The mean nearest-neighbour distance of MgCdHgSe3 (P3m1) as a function of biaxial strain in the (11-20) plane

At what biaxial strain in the (11-20) plane does the mean nearest-neighbour distance of MgCdHgSe3 (P3m1) reach 2.6352 Å within 0.0020 Å? Runs with r2SCAN in VASP settle this. Calculations are available only at -1.6, -0.8, 0, +0.8 and +1.6 %, so the answer must be chosen from these settings.

In the first run, at +0.8 %, the value obtained is 2.6278 Å.
It is known that stretching a crystal usually moves its atoms apart. The present value is too low, so the search moves to +1.6 % and obtains 2.6362 Å.
This meets the target of 2.6352 Å within the tolerance, and no further runs are needed.
Interpolating between the calculated settings, 2.6352 Å itself corresponds to roughly +1.505 %.